### Finding the biaxial strain in the (001) plane at which ZnCu2GeSe4 (I-42m) reaches a target in-plane stress

At what biaxial strain in the (001) plane does ZnCu2GeSe4 (I-42m) reach an in-plane stress of 0.78 GPa, within 0.20 GPa? Calculations with LDA in GPAW 26.7.0 can answer that, as follows. Of all the settings one might want, only -2, -1, +1 and +2 % can actually be computed.

Starting at +2 %, the calculation gives 1.56 GPa. So far the result is too high, and because more stretching needs more tensile stress, the search moves to -1 %. That run gives -0.87 GPa. The linear estimate from the last two runs is about +1.0 %. The nearest setting I can use is +1 %, and it gives 0.81 GPa. That counts as a match for the target, and the search is finished after three runs.

Below is a summary of the runs discussed so far, listed in the order they were done.

```
strain (%)  in-plane stress (GPa)
2                            1.56
-1                          -0.87
1                            0.81
```